At which share of In replaced by Bi does GaIn3O6 (R3) reach a formation energy of −1.23 eV/atom, within 0.02 eV/atom? We answer this with PBE calculations in Quantum ESPRESSO 7.5. Any run has to use one of 0, 33.3, 66.7 and 100 %.

Starting at 66.7 %, the calculation yields −1.36 eV/atom. Since the result falls short and a single run cannot show the direction, we probe 33.3 %. The result is −1.44 eV/atom.

Turning back to the other side, a run at 100 % returns −1.22 eV/atom. This lies within the tolerance of the target, so the search ends after three runs.